Which of 13 crystals that contain aluminium has a minimum direct gap of 1.38 eV, within 0.08 eV? The minimum direct gap is calculated with PBE in Quantum ESPRESSO, one candidate at a time.

From earlier calculations, the candidates have the following values of mean nearest-neighbour distance:

| candidate | mean nearest-neighbour distance (Å) |
|---|---|
| Y4AlN5 (C2/m) | 2.335 |
| Al2InN3 (Cmc2_1) | 1.951 |
| AlSbO4 (P3_221) | 1.792 |
| Al5Sb2P3 (R3m) | 2.443 |
| AlIn2BN4 (I-42m) | 1.809 |
| YSc2AlN4 (R3m) | 2.235 |
| ScAlSb2 (P3m1) | 2.739 |
| Al2Ga3P5 (R3m) | 2.383 |
| AlIn3P4 (P-4m2) | 2.506 |
| AlAgO2 (R-3m) | 1.989 |
| AlBN2 (P-6m2) | 1.674 |
| Sc4Al2InN7 (R3m) | 2.193 |
| AlInO3 (R32) | 1.991 |

Earlier results for crystals that contain aluminium show that those with a larger mean nearest-neighbour distance mostly have a smaller minimum direct gap. This guides the choice among the candidates.

The first candidate is AlAgO2, with a minimum direct gap of 2.91 eV. The result is too high. A crystal with a larger mean nearest-neighbour distance follows, Al5Sb2P3 at 2.443 Å, and gives 0.53 eV. The last two results, joined by a straight line, call for a mean nearest-neighbour distance near 2.281 Å. Among those left, YSc2AlN4 (2.235 Å) is closest. It gives 1.37 eV. The result lies within the tolerance, so this crystal is the one sought. The search took three runs.